This search looks for the biaxial strain in the (0001) plane that brings the minimum direct gap of Mg2ZnO3 (P-3m1) to 3.168 eV within 0.008 eV. All runs use LDA in ABINIT. Structures used here come from an earlier relaxation with PBEsol. The available settings were limited to -0.75, 0, +0.75 and +1.5 %.

At 0 %, the first run yields 3.226 eV. The result lies above the target. To find out which way to move, the next run is made at +1.5 %, which gives 3.113 eV. According to a straight line through the two latest runs, the target should be met near +0.77 %. The nearest setting, +0.75 %, gives 3.171 eV. With this value inside the tolerance, the search stops after three runs.